The aim is to find which of 10 crystals that contain gallium has a maximum zone-centre phonon frequency without LO shift of 223.64 cm⁻¹, within 20.00 cm⁻¹. The maximum zone-centre phonon frequency without LO shift is calculated for one candidate at a time with MACE-MPA-0+D3(BJ) in MACE. The candidates and their known mean atomic mass are listed below.

```
candidate     structure  mean atomic mass (u)
GaInO3           Cmc2_1                  46.5
GaIn3Te4           P3m1                 115.6
Al4Ga4PN7            Cm                  32.2
Al2GaInO6            R3                  33.5
Al3Ga2As3P2         R3m                  50.7
TaGaPb2N4          P4mm                  90.1
Al2Ga2Sb3P           Pm                  73.7
ScGaCu2O4         P-3m1                  38.2
GaSe                R3m                  74.3
Ga4In3Sb4As3        R3m                  95.4
```

Among crystals that contain gallium, earlier calculations indicate that those with a higher mean atomic mass generally have a lower maximum zone-centre phonon frequency without LO shift, and the selection was made on this basis.

Al4Ga4PN7 is calculated first and gives 742.04 cm⁻¹. The value exceeds the target. The next candidate therefore has a higher mean atomic mass: Ga4In3Sb4As3, at 95.4 u, which gives 241.51 cm⁻¹. As the result lies within the tolerance, the search ended with this crystal.